Among 13 crystals with the cubic Laves structure, one with a maximum zone-centre phonon frequency without LO shift of 367.8 cm⁻¹ to within 4.0 cm⁻¹ is sought. Candidates are calculated one after another, using LDA in SIESTA 5.4.2.

For each candidate, the volume per atom from earlier calculations is given in the following table.

| candidate | volume per atom (Å³) |
|---|---|
| HfW2 | 17.5 |
| TiZn2 | 13.9 |
| NaCu2 | 14.3 |
| ScNi2 | 12.7 |
| NaAg2 | 19.4 |
| SrRh2 | 18.0 |
| Cu2Ag | 12.9 |
| ZnAu2 | 17.7 |
| HfIr2 | 16.0 |
| HfMo2 | 17.2 |
| MgCu2 | 13.3 |
| ScAu2 | 18.5 |
| TiV2 | 14.1 |

For crystals with the cubic Laves structure, earlier results indicate that the maximum zone-centre phonon frequency without LO shift is mostly lower where the volume per atom is larger. This trend is used to select the next candidate.

Starting with HfMo2, the calculated maximum zone-centre phonon frequency without LO shift is 359.5 cm⁻¹. Since the value falls short of the target, the search moves to a smaller volume per atom and takes HfIr2 (16.0 Å³). Its result is 278.5 cm⁻¹. The result for HfIr2 moved away from the target, contrary to the rule of thumb, so the volume per atom alone does not determine the outcome. The search continues. With the value too low, the next choice is ScNi2, whose volume per atom of 12.7 Å³ is smaller. The calculation gives 364.4 cm⁻¹. With this result the target of 367.8 cm⁻¹ is met within the tolerance, and the search among the crystals ends here.